The question is which of 13 films that contain strontium has a surface energy of 0.38 J/m², within 0.02 J/m². We calculate the surface energy one candidate at a time, with SevenNet-0 in SevenNet 0.13.0. The table below gives the mean nearest-neighbour distance of the candidates, as found in earlier calculations.

| candidate | crystal structure | film | mean nearest-neighbour distance (Å) |
|---|---|---|---|
| SrSi2(001) | P4_132 | 8.1 Å | 2.6635 |
| SrCaTeS(11-20) | R3m | 8.8 Å | 2.8653 |
| Sr4As2O(100) | I4/mmm | 12.0 Å | 2.7587 |
| Sr2SO(11-20) | R-3m | 3.9 Å | 2.4602 |
| SrFe2As2(100) | I4/mmm | 4.0 Å | 2.4231 |
| SrCaPBr(110) | P4/mmm | 9.2 Å | 2.9684 |
| SrSi(001) | Cmcm | 6.1 Å | 2.8323 |
| Sr2FeCuSO3(100) | P4/nmm | 9.6 Å | 2.1667 |
| SrS(110) | rock salt | 4.2 Å | 2.8052 |
| Sr2ZrHfO6(100) | I4/m | 11.5 Å | 2.1384 |
| SrAg4Sb2(10-10) | R-3m | 4.1 Å | 2.8398 |
| SrTiO3(100) | I4/mcm | 8.3 Å | 2.0186 |
| BaSrHf2O6(100) | I-42m | 5.8 Å | 2.1082 |

For films that contain strontium, earlier results suggest that where the mean nearest-neighbour distance is larger, the surface energy is mostly lower. That points us toward the next candidate.

For SrAg4Sb2(10-10), the first candidate, the surface energy is 0.65 J/m². We are above the target, so we move to a larger mean nearest-neighbour distance and take SrCaPBr(110) (2.9684 Å). The result is 0.30 J/m². The straight line through the two most recent results meets the target at a mean nearest-neighbour distance near 2.9390 Å. So SrCaTeS(11-20) is next, at 2.8653 Å, and it gives 0.56 J/m². Let us take stock. The results so far, read together with the guiding rule, place the wanted mean nearest-neighbour distance between 2.8653 Å and 2.9684 Å, with 0.38 J/m² as the aim. No candidate we have not yet tried falls inside that window, so the search stops here. The nearest we came was 0.30 J/m², for SrCaPBr(110).